Which of the crystals that contain lanthanum has the wanted maximum zone-centre phonon frequency without LO shift

The target is a maximum zone-centre phonon frequency without LO shift of 632.58 cm⁻¹, within 20.00 cm⁻¹, and the candidates are 13 crystals that contain lanthanum. Calculations with PBE in the unnamed plane-wave code are run for one of them at a time. Before choosing, we list the mean nearest-neighbour distance of each candidate, which earlier calculations have already provided.

```json
[
  {"candidate": "LaLuAl2O6", "structure": "R32", "mean nearest-neighbour distance (Å)": 2.00},
  {"candidate": "La2AlGa3Ni2", "structure": "Cmmm", "mean nearest-neighbour distance (Å)": 2.65},
  {"candidate": "LaLuO3", "structure": "R-3c", "mean nearest-neighbour distance (Å)": 2.24},
  {"candidate": "LaAl2BiO6", "structure": "R32", "mean nearest-neighbour distance (Å)": 2.03},
  {"candidate": "La4InSi4Sn", "structure": "P4/m", "mean nearest-neighbour distance (Å)": 2.83},
  {"candidate": "La2AlRuO6", "structure": "P4/mmm", "mean nearest-neighbour distance (Å)": 2.08},
  {"candidate": "La2Al2InSb", "structure": "Imm2", "mean nearest-neighbour distance (Å)": 2.89},
  {"candidate": "NaCa2LaTi4O12", "structure": "P-42m", "mean nearest-neighbour distance (Å)": 2.07},
  {"candidate": "LaScO3", "structure": "I4/mcm", "mean nearest-neighbour distance (Å)": 2.16},
  {"candidate": "LaCrO3", "structure": "Pnma", "mean nearest-neighbour distance (Å)": 2.08},
  {"candidate": "LaYAl2O6", "structure": "R32", "mean nearest-neighbour distance (Å)": 2.00},
  {"candidate": "LaB5C", "structure": "P4mm", "mean nearest-neighbour distance (Å)": 1.81},
  {"candidate": "NaLaSO", "structure": "P4/nmm", "mean nearest-neighbour distance (Å)": 2.57}
]
```

For crystals that contain lanthanum, earlier results suggest that where the mean nearest-neighbour distance is larger, the maximum zone-centre phonon frequency without LO shift is mostly lower. That points us toward the next candidate.

We start with LaScO3, which gives 715.54 cm⁻¹.

The result exceeds the target. Next comes LaLuO3, with a larger mean nearest-neighbour distance of 2.24 Å, and it gives 627.24 cm⁻¹.

The search is complete after two runs, since this crystal meets the requirement.